## Finding the biaxial strain in the (001) plane that gives Cu3Pd (Cu3Au type) a chosen density

This section looks for the biaxial strain in the (001) plane at which Cu3Pd (Cu3Au type) has a density of 10.05 g/cm³. A deviation of 0.01 g/cm³ is allowed. The calculations use PBEsol in VASP 6.6.1. Runs are possible only at the following settings: -0.8, 0, +0.8 and +1.6 %.

The search begins at 0 %. Here the result is 10.09 g/cm³. So far the result is too high. Since stretching a crystal usually lowers its density, the next setting should be +0.8 %. The run with +0.8 % gives 10.04 g/cm³. This value is close enough to 10.05 g/cm³. No further runs are needed.